At which pressure does the volume per atom of AlFePtRh (Pmmm) come to 13.409 Å³, within 0.010 Å³? Calculations with PBEsol in VASP give the answer. Calculations are available only at the following settings: 0, 1.5, 3 and 4.5 GPa.

A first calculation at 0 GPa yields 13.508 Å³.

At this point the result is too high. It is known that pressure lowers the volume per atom. The search therefore continues with 1.5 GPa, and the value becomes 13.414 Å³. This meets the target within the tolerance. In total the search took two runs.